How to screen crystals of three elements for a target formation energy

This search goes through 10 crystals of three elements to find one with a formation energy of -2.3466 eV/atom, within 0.0900 eV/atom. The formation energy is calculated with SevenNet-l3i5+D3(BJ) in SevenNet 0.13.0, one candidate at a time. From earlier calculations we already know the volume per atom of each candidate. The table lists them.

| candidate | structure | volume per atom (Å³) |
|---|---|---|
| GaInSe2 | P-6m2 | 27.237 |
| Al2CS | R3m | 15.223 |
| Rb2PtGe2 | P-3m1 | 40.334 |
| Ca2I3Br | P3m1 | 37.352 |
| SiSbTe3 | R-3 | 30.673 |
| NbRhSi | half-Heusler | 16.607 |
| Li8SnO6 | R-3 | 8.674 |
| Cd2Br3Cl | Fmm2 | 32.374 |
| Mg2GeO4 | P-3m1 | 11.068 |
| CuScO2 | R-3m | 12.699 |

Earlier results for crystals of three elements show that those with a larger volume per atom mostly have a higher formation energy. We can use this to guide the choice.

Starting with Al2CS, the calculation yields -0.5141 eV/atom.

That is too high, so next is a crystal with a smaller volume per atom: Mg2GeO4, at 11.068 Å³. It gives -2.3683 eV/atom.

Here we have found the crystal we wanted, after two runs.